This workflow searches 10 crystals that contain sodium for a longitudinal speed of sound of 4.3 km/s, accepting results within 0.1 km/s. Each candidate is calculated in turn with SevenNet-l3i5 in SevenNet.

For reference, the table below lists the volume per atom of every candidate, taken from earlier calculations.

| candidate | structure | volume per atom (Å³) |
|---|---|---|
| NaScPd6O8 | Pm-3 | 12.1 |
| Na6Te2ClO8F | Fm-3m | 17.8 |
| NaMn2InSe4 | I-42m | 28.6 |
| NaLiB2C2 | P-6m2 | 8.6 |
| NaAlSi | P4/nmm | 20.8 |
| NaEuTl2 | P4/mmm | 29.9 |
| NaLiS | half-Heusler | 19.9 |
| NaAgSe | P4/nmm | 24.2 |
| Na3LiB4O8 | P1 | 12.7 |
| Na6BrCl5 | Cmmm | 23.8 |

Among crystals that contain sodium, a larger volume per atom has mostly gone with a lower longitudinal speed of sound in earlier results. The search uses this to decide which candidate to try.

First, NaLiB2C2 is calculated, giving 10.7 km/s. Since the value is too high, NaMn2InSe4 is tried next because of its larger volume per atom of 28.6 Å³. Its result is 3.5 km/s. Linear estimate for the volume per atom at the target: about 26.4 Å³. Nearest remaining candidate: NaAgSe, at 24.2 Å³, giving 3.2 km/s. The rule of thumb fails for NaAgSe, whose result lies further from the target. The volume per atom alone does not decide the outcome, and the search carries on. As the value falls short of the target, a crystal with a smaller volume per atom is chosen next. This is NaAlSi, at 20.8 Å³, and the result is 5.0 km/s. A linear estimate from the last two results suggests a volume per atom of roughly 22.1 Å³. The nearest remaining candidate is Na6BrCl5, at 23.8 Å³, which yields 4.2 km/s. This crystal meets the target of 4.3 km/s, which concludes the search after five runs.